Here's a search through 10 crystals that contain gallium for a band gap of 2.263 eV (tolerance 0.090 eV). Each band gap is an LDA calculation in GPAW 26.7.0, done one candidate at a time. Before these calculations, the structures had been relaxed with PBEsol, which is another method.

These are the candidates, along with their mean atomic mass, which is already known:

```
candidate	structure	mean atomic mass (u)
AlGaIn2P4	Cm	56.3
Ga3AsN2	P3m1	52.0
Sc3GaO6	R3	30.1
Al2Ga2AsP3	Amm2	45.2
GaB3As4	P3m1	50.2
AlGa4BSb6	Cm	87.3
GaInSb2	P-4m2	107.0
LuGaO3	P6_3/mmc	58.5
GaP	wurtzite	50.3
Ga2Sn	P6_3/mmc	86.1
```

Looking at earlier results for crystals that contain gallium, those with a higher mean atomic mass tend to have a smaller band gap. I used that to pick candidates.

First up: GaInSb2, with a band gap of 0.000 eV. That's below the target. Next is LuGaO3, whose mean atomic mass is lower at 58.5 u, and it gives 2.308 eV. LuGaO3 comes out at 2.308 eV, which is close enough to 2.263 eV. The search took two runs.